The task is to bring the lattice parameter c of Ge4S3O (Pm) to 9.40 Å, within 0.04 Å, by changing the share of Ge replaced by In. Each run is a rev-vdW-DF2 calculation in VASP. We can only run the calculation at 0, 6.25, 12.5 and 25 %. No other settings are available.

We start at 0 %. The result is 10.19 Å.

The first setting lies at the end of the range. Its value is too high. So the search continues on the one side that is left, with 12.5 %. This gives 9.70 Å.

A straight line through the last two runs reaches the target at about 20.2 %. The nearest available setting is 25 %. It gives 9.40 Å.

We have reached the target. The setting is 25 %, and the value is 9.40 Å.